### Finding the thickness of a film with (11-20) faces at which TiMoN2 (P-6m2) has a given surface energy

Find the thickness of a film with (11-20) faces for which the surface energy of TiMoN2 (P-6m2) equals 2.97 J/m², within 0.01 J/m². The calculations use PBEsol and run in Quantum ESPRESSO 7.5. A calculation is possible at 4.3, 5.7, 7.1 and 8.5 Å, but at no other setting.

At 4.3 Å, the first calculation gives 3.00 J/m². Step 2. The value from the first run is too high. That run used an end setting, so all remaining settings lie on one side of it. We take 7.1 Å next. The result is 2.95 J/m².

Between 4.3 Å and 7.1 Å the value passes the target. We run at 5.7 Å and get 2.97 J/m². The target of 2.97 J/m² is reached within the tolerance. The search ends after three runs.